For Pd (fcc), the pressure that gives a mean nearest-neighbour distance of 2.739 Å, within 0.002 Å, is sought with PBEsol calculations in ABINIT. Runs can be made at 0, 2.5, 5 and 7.5 GPa and at no other settings.

A first calculation at 7.5 GPa yields 2.708 Å.

The current value is too low. As pressure usually brings the atoms closer together, the search steps to 2.5 GPa and obtains 2.728 Å.

A linear estimate from the last two runs puts the target near -0.2 GPa. The closest setting, 0 GPa, yields 2.739 Å.

This is within tolerance of the target, 2.739 Å, and the search ends after three runs.